### Finding the strain along [111] under uniaxial stress that gives TaCu3Se4 (P-43m) a chosen birefringence

At which strain along [111] under uniaxial stress does the birefringence of TaCu3Se4 (P-43m) reach 0.005, within 0.002? This section answers the question with PBEsol calculations in the unnamed code. Calculations are available at 0, +0.8, +1.6 and +2.4 % and at no other settings.

As a starting point, we take 0 %. The result is 0.000. The first run used a setting at one end of the range, and its value came out too low. Only settings on one side remain, so the next run uses +0.8 %. It gives 0.008. No available setting meets the tolerance. The neighbouring settings 0 % and +0.8 % give results on either side of 0.005, and of these +0.8 % comes closest with 0.008. Interpolating linearly between them, the target would be reached at about +0.50 %.